We search 13 films that contain indium for one with a band gap of 0.324 eV to within 0.070 eV. Candidates are calculated one after another using r2SCAN in VASP. The mean nearest-neighbour distance of each candidate is known from earlier calculations and is listed in the following table.

```json
[
  {"candidate": "GaIn2SbAs2(010)", "crystal structure": "Imm2", "film": "6.4 Å", "mean nearest-neighbour distance (Å)": 2.5692},
  {"candidate": "InAgSn(11-20)", "crystal structure": "P3m1", "film": "3.5 Å", "mean nearest-neighbour distance (Å)": 2.7330},
  {"candidate": "Al2In(11-20)", "crystal structure": "CdI2 type", "film": "6.0 Å", "mean nearest-neighbour distance (Å)": 2.8287},
  {"candidate": "GaInTe2(11-20)", "crystal structure": "R-3m", "film": "4.3 Å", "mean nearest-neighbour distance (Å)": 2.8721},
  {"candidate": "YSc2InN4(100)", "crystal structure": "I4/mmm", "film": "11.6 Å", "mean nearest-neighbour distance (Å)": 2.2606},
  {"candidate": "Al2InSbAs2(100)", "crystal structure": "Imm2", "film": "4.2 Å", "mean nearest-neighbour distance (Å)": 2.4617},
  {"candidate": "InAs(110)", "crystal structure": "zinc blende", "film": "6.5 Å", "mean nearest-neighbour distance (Å)": 2.6334},
  {"candidate": "InP(11-20)", "crystal structure": "wurtzite", "film": "8.3 Å", "mean nearest-neighbour distance (Å)": 2.5166},
  {"candidate": "Al2InSb3(100)", "crystal structure": "I-4m2", "film": "6.7 Å", "mean nearest-neighbour distance (Å)": 2.7079},
  {"candidate": "AlIn2SbP2(010)", "crystal structure": "Imm2", "film": "4.3 Å", "mean nearest-neighbour distance (Å)": 2.4619},
  {"candidate": "In2Pd(010)", "crystal structure": "I4/mmm", "film": "7.3 Å", "mean nearest-neighbour distance (Å)": 2.8284},
  {"candidate": "Ga3In2SbAs4(11-20)", "crystal structure": "R3m", "film": "6.3 Å", "mean nearest-neighbour distance (Å)": 2.4997},
  {"candidate": "ScInN2(010)", "crystal structure": "Pmmn", "film": "4.6 Å", "mean nearest-neighbour distance (Å)": 2.2171}
]
```

Among films that contain indium, a larger mean nearest-neighbour distance has mostly gone together with a smaller band gap in earlier results, and the choice of candidates is guided by this. The search begins with YSc2InN4(100). Its band gap is 1.351 eV. This is too high, so a crystal with a larger mean nearest-neighbour distance comes next: GaIn2SbAs2(010), whose mean nearest-neighbour distance is 2.5692 Å. It gives 0.478 eV. The last two results define a straight line that reaches the target at a mean nearest-neighbour distance of about 2.6236 Å. The nearest candidate still available is InAs(110), with 2.6334 Å, and its result is 0.723 eV. The result for InAs(110) moved away from the target, against the rule of thumb, so the mean nearest-neighbour distance is not all that counts. The search continues. With the result above the target, we continue with InAgSn(11-20), whose mean nearest-neighbour distance is larger at 2.7330 Å. It gives 0.000 eV. A straight line through the last two results puts the target at a mean nearest-neighbour distance of about 2.6884 Å. Of the crystals left, Al2InSb3(100) comes nearest, with 2.7079 Å, and gives 0.277 eV. The search thus ends with this crystal, which meets the target within the tolerance.